Target: a density of 8.464 g/cm³ for Co3Si (P6_3/mmc), within 0.010 g/cm³, set by strain along [1-100] under uniaxial stress. Runs use HSE06 in the unnamed plane-wave code. The choice of setting is restricted to -3, -1.5, 0, +1.5 and +3 %.

At 0 %, the first result is 8.523 g/cm³. The current value is too high. It is known that stretching a crystal usually lowers its density, so the search moves to +1.5 % and obtains 8.460 g/cm³. The target 8.464 g/cm³ is met within the tolerance, which ends the search after two runs.